## ThLaW2B8 (Amm2): reaching a target mean nearest-neighbour distance by varying the biaxial strain in the (001) plane

The question here is at which biaxial strain in the (001) plane the mean nearest-neighbour distance of ThLaW2B8 (Amm2) comes to 2.0504 Å, to within 0.0009 Å. Calculations with r2SCAN in VASP are used to find it. The settings open to us are limited to -1.5, -0.75, 0, +0.75 and +1.5 %, so only these can be considered.

We start with 0 % and obtain 2.0614 Å.

We know that stretching a crystal usually moves its atoms apart. With the current value too high, this points to −0.75 % as the next setting, and the run there gives 2.0562 Å.

If we draw a straight line through the last two results, it meets the target near −1.59 %. We therefore run at −1.5 %, the closest available setting, and obtain 2.0503 Å.

That lies close enough to the target of 2.0504 Å, and the search is complete after three runs.